This section describes a search for the strain along [010] under uniaxial stress at which the calculated density of Pt2Sn2SeS7 (Cm) equals 5.54 g/cm³ within 0.01 g/cm³. All runs used PBE as implemented in VASP. Runs are available at -3, -2, -1 and 0 % and at no other settings.

Starting at 0 %, we obtain 5.51 g/cm³.

Because stretching a crystal usually lowers its density, a result that is too low points towards -1 %. The calculation at that setting gives 5.54 g/cm³. This meets the target within the tolerance, and the search is therefore complete.